Searching elemental crystals for a target shear modulus

Among 10 elemental crystals, we searched for one with a shear modulus of 63.26 GPa, within 9.00 GPa, calculating the shear modulus with revTPSS in VASP for one candidate at a time.

Values of the volume per atom from earlier calculations were available for all candidates and are given below.

| candidate | structure | volume per atom (Å³) |
|---|---|---|
| Ni | fcc | 10.4 |
| Au | fcc | 17.0 |
| La | fcc | 34.6 |
| Y | fcc | 31.7 |
| Sn | diamond | 35.1 |
| Rh | fcc | 13.7 |
| C | diamond | 5.6 |
| Ti | fcc | 16.9 |
| Ir | fcc | 14.1 |
| Mo | bcc | 15.6 |

Candidates were chosen according to earlier findings for elemental crystals, in which a larger volume per atom mostly accompanied a lower shear modulus.

The calculation for La, the first candidate, yielded 16.23 GPa. This result was too low, so a crystal with a smaller volume per atom was taken next: Au, with 17.0 Å³, gave 29.92 GPa. To raise the result, we selected Ir, whose volume per atom of 14.1 Å³ was smaller, and obtained 249.98 GPa. A linear estimate based on the last two results gave a volume per atom of about 16.6 Å³. The candidate Ti, with 16.9 Å³, was closest and resulted in 42.69 GPa. From a straight line through the two latest results, the target was expected near a volume per atom of 16.6 Å³. We therefore calculated Mo, with 15.6 Å³, and obtained 134.14 GPa. The interval from 15.6 Å³ to 16.9 Å³ in volume per atom was indicated by the results and the search rule as the location of the wanted crystal. No untried candidate lay within it, so the search was closed. The closest computed value was that of Ti, 42.69 GPa.